Question: which of the 8 crystals of space group Pm has an effective electron mass of 0.52 mₑ, within 0.02 mₑ? I calculate the effective electron mass with MS2 in VASP 6.6.1, one candidate at a time. The geometries come from an earlier relaxation with PBEsol.

Table of band gap for the candidates, taken from earlier calculations:

```
candidate     band gap (eV)
Cs4Pb4BrCl11           3.43
Sc2AlBN4               0.47
HfSi4GeN8              3.00
Y2AlBN4                0.49
GeSn5N8                0.47
AlGa2BN4               2.73
Cs4Pb4Br11Cl           3.13
Ge5SnN8                1.79
```

Among crystals of space group Pm, a larger band gap has mostly gone with a larger effective electron mass in earlier results, so I let the band gap guide my choice.

First candidate: Cs4Pb4Br11Cl. Its effective electron mass comes out as 0.72 mₑ. That is above the target. I move to a smaller band gap and take Ge5SnN8 (1.79 eV), which gives 0.21 mₑ. Taking the last two results as a straight line, the target lies at a band gap near 2.60 eV, so I calculate AlGa2BN4 (2.73 eV) next: 0.33 mₑ. Too low, so next a crystal with a larger band gap: HfSi4GeN8, at 3.00 eV. It gives 0.52 mₑ. This crystal meets the target of 0.52 mₑ, and the search is over.